# Selecting from crystals of the NiAs type by maximum zone-centre phonon frequency without LO shift

Among 11 crystals of the NiAs type, we look for one with a maximum zone-centre phonon frequency without LO shift of 641.1 cm⁻¹, within 20.0 cm⁻¹. Each candidate is calculated in turn, using PBE in VASP. From earlier calculations, the candidates have these values of bulk modulus:

```
candidate  bulk modulus (GPa)
FeSe                       78
GeSn                       47
AuHg                       63
PtBi                      107
PtSb                      124
PdSb                      105
NbCu                      150
PtPb                       90
AlN                       241
TaN                       338
ZrN                       246
```

Among crystals of the NiAs type, a higher bulk modulus has mostly gone together with a higher maximum zone-centre phonon frequency without LO shift in earlier results, and we use this to choose.

The search begins with PtPb, which gives 152.1 cm⁻¹. To bring the value up, we pick ZrN, whose bulk modulus of 246 GPa is higher. This yields 617.1 cm⁻¹. Since this falls short, we choose a candidate with a higher bulk modulus, namely TaN (338 GPa). Its result is 650.0 cm⁻¹. Since the result lies within the tolerance, this is the crystal sought and no further candidates need checking.